### Selecting from sheets that contain cadmium by electron affinity

Search over 11 sheets that contain cadmium for an electron affinity of 4.0 eV, within 0.1 eV. One HSE06@PBE calculation per candidate, run in GPAW. Structures were relaxed beforehand with r2SCAN+D3(BJ). The table lists the band gap of each candidate, taken from earlier calculations.

| candidate | form | band gap (eV) |
|---|---|---|
| CdBr2 | 5 layers | 3.993 |
| MgCdH4O4 | single layer | 4.175 |
| MgCd2Cl6 | 2 layers | 5.336 |
| CdGeBr6 | 2 layers | 2.504 |
| CdI2 | single layer | 3.326 |
| Cd2I3Cl | 3 layers | 2.891 |
| CdMoTeO6 | single layer | 4.682 |
| CdH2O2 | 4 layers | 3.454 |
| Zn3CdCl8 | single layer | 5.743 |
| CdPbTe2 | single layer | 1.641 |
| ZnCdH4O4 | single layer | 3.970 |

Earlier results for sheets that contain cadmium show that those with a larger band gap mostly have a smaller electron affinity. This guides the choice of the next candidate. Run 1, CdGeBr6: 5.2 eV. Above target. Next is CdH2O2, with a larger band gap of 3.454 eV: 2.1 eV. A straight line through the last two results puts the target at a band gap of about 2.872 eV. Nearest remaining: Cd2I3Cl (2.891 eV), which gives 4.0 eV. This crystal meets the target within the tolerance. The search stops here.